# Screening crystals of three elements by band gap

Among 15 crystals of three elements, we want one whose band gap is 0.94 eV, within 0.10 eV. The band gap comes from PBE0 calculations in the unnamed code, one crystal at a time. The crystal structures were relaxed beforehand with another method, PBE+D3(BJ).

Each candidate has a known mean atomic mass. You find it in the following table.

| candidate | mean atomic mass (u) |
|---|---|
| HfPtS4 (C2/m) | 83.64 |
| ZrHfS4 (C2/m) | 66.33 |
| In4SeS3 (R3m) | 79.30 |
| In2SeS (R3m) | 85.17 |
| WMoSe4 (P-3m1) | 99.28 |
| W2Te3Se (P3m1) | 138.24 |
| WMoO4 (P-3m1) | 57.30 |
| SiSnS4 (P-4m2) | 45.84 |
| ZnHgI4 (P-4m2) | 128.93 |
| CrMoO6 (Pm) | 30.49 |
| SnSeS (P2/m) | 76.58 |
| GeSnF8 (C2/m) | 34.33 |
| GePbF8 (C2/m) | 43.18 |
| V2Mo2O11 (R-3m) | 31.32 |
| ZrPtSe4 (P2/m) | 100.36 |

This rule holds for crystals of three elements in earlier results: if the mean atomic mass is higher, the band gap is mostly smaller. It guides the search. We start with In2SeS. Its band gap comes out as 1.77 eV. Too high. We move to a higher mean atomic mass and choose ZrPtSe4, whose mean atomic mass is 100.36 u. The result is 0.97 eV. So this crystal is the one we wanted. We stop.